This memo describes a search among 9 crystals of space group P3m1 that contain selenium for one with a band gap of 0.460 eV, within 0.040 eV. Candidates are calculated one by one with LDA in Elk 10.4.9. Prior to these calculations, all structures were relaxed with PBEsol. The mean atomic masses of the candidates are known beforehand and are tabulated below.

| candidate | mean atomic mass (u) |
|---|---|
| Zn2TeSe | 84.33 |
| Zn3HgSe2S2 | 77.35 |
| Cd2TeSe | 107.85 |
| BeCd2Te2Se | 94.67 |
| Hg2TeSe | 151.94 |
| CdHgSeS | 106.01 |
| Cd3PbSeS3 | 89.95 |
| ZnCdSeS | 72.21 |
| HgPbSeS | 129.71 |

Among crystals of space group P3m1 that contain selenium, a higher mean atomic mass has in earlier results mostly gone with a smaller band gap. The choice of candidates is guided accordingly. Starting with ZnCdSeS, the calculation yields a band gap of 0.977 eV. To lower the result, the next crystal has a higher mean atomic mass: Cd2TeSe, at 107.85 u. Its calculation gives 0.000 eV. The linear estimate based on the last two results corresponds to a mean atomic mass of approximately 91.07 u. The next candidate is therefore Cd3PbSeS3, with 89.95 u, which gives 0.933 eV. From a straight line through the previous two results, the target should lie at a mean atomic mass of about 99.02 u. The nearest remaining crystal, BeCd2Te2Se at 94.67 u, gives 0.450 eV. The search is therefore complete, with this crystal as the result after four runs.